To find which of 14 crystals that contain selenium has a band gap of 2.959 eV within 0.100 eV, I calculated the candidates one by one with PBE0 in PySCF 2.15.1. Before these calculations, I relaxed all structures with PBEsol. Each candidate's mean atomic mass is known in advance, as shown in the table below.

<table>
<tr><th>candidate</th><th>mean atomic mass (u)</th></tr>
<tr><td>Hg4Te3Se (P-43m)</td><td>158.02</td></tr>
<tr><td>Hg2TeSe (P3m1)</td><td>151.94</td></tr>
<tr><td>ZnHg2Se3 (I-4m2)</td><td>117.25</td></tr>
<tr><td>CdHgSnSe4 (I-4)</td><td>106.80</td></tr>
<tr><td>SnPb3Se4 (Pm-3m)</td><td>132.02</td></tr>
<tr><td>Zn4TeSe3 (Pmm2)</td><td>78.25</td></tr>
<tr><td>GeSe2 (I-42d)</td><td>76.86</td></tr>
<tr><td>Cd4Te3Se (P-43m)</td><td>113.93</td></tr>
<tr><td>Cd4Te3Se (R3m)</td><td>113.93</td></tr>
<tr><td>GeSeS (I2_12_12_1)</td><td>61.22</td></tr>
<tr><td>Cd2TeSe (P-4m2)</td><td>107.85</td></tr>
<tr><td>Pb3Se2S (Immm)</td><td>135.27</td></tr>
<tr><td>RuSe2 (Pnnm)</td><td>86.34</td></tr>
<tr><td>Cd4TeSe3 (P-43m)</td><td>101.77</td></tr>
</table>

In earlier results for crystals that contain selenium, the ones whose mean atomic mass is higher mostly have a band gap that is smaller. This trend, which I apply only within crystals that contain selenium, guided the choice.

Starting with Zn4TeSe3, I obtain 2.418 eV.

Since the result falls short of the target, the next candidate has a lower mean atomic mass. I took GeSeS (61.22 u) and obtained 3.272 eV.

Drawing a straight line through the two most recent results gives a mean atomic mass of roughly 67.46 u. I therefore calculated GeSe2 (76.86 u), the nearest candidate left, and obtained 2.945 eV.

This crystal is therefore the one I was looking for.